Among 13 films that contain mercury, we look for a crystal whose ionisation energy equals 5.10 eV within 0.06 eV. Each candidate is calculated in turn with PBEsol in GPAW 26.7.0. For each candidate, the mean nearest-neighbour distance is known from earlier calculations and appears in the table below.

```
candidate            crystal structure                    film  mean nearest-neighbour distance (Å)
Hg3Te2Se(11-20)                   P3m1                   6.8 Å                                 2.70
ZnHgSeS(11-20)                     R3m                   4.1 Å                                 2.34
Zn2CdHgS4(010)                      Cm                   3.9 Å                                 2.30
K2HgAs(10-10)                 P6_3/mmc                   9.0 Å                                 3.09
ZnHgSe2(10-10)                  P6_3mc                  10.8 Å                                 2.47
MnHgTe2(11-20)                     R3m                   4.5 Å                                 2.66
CdHg2Te3(010)                     Imm2                  13.8 Å                                 2.78
Zn3HgS4(010)                        Cm                   5.8 Å                                 2.30
Cd2HgTeS2(11-20)                  P3m1                   6.4 Å                                 2.53
Mg5Zn3Hg2O10(11-20)                  –  8 Å, Hg at the surface                                 1.92
MnHgTeSe(11-20)                   P3m1                   4.4 Å                                 2.52
Cd2HgSe2S(100)                    Imm2                   6.4 Å                                 2.55
ZnCdHgTe3(100)                    Imm2                   9.0 Å                                 2.68
```

Among films that contain mercury, a larger mean nearest-neighbour distance mostly goes with a lower ionisation energy in earlier results. We use this trend to choose the next candidate. Starting with Hg3Te2Se(11-20), we find an ionisation energy of 5.03 eV. This is too low, so we turn to a crystal with a smaller mean nearest-neighbour distance: ZnCdHgTe3(100), with 2.68 Å, gives 5.07 eV. This crystal therefore matches the target of 5.10 eV, and the search stops after two runs.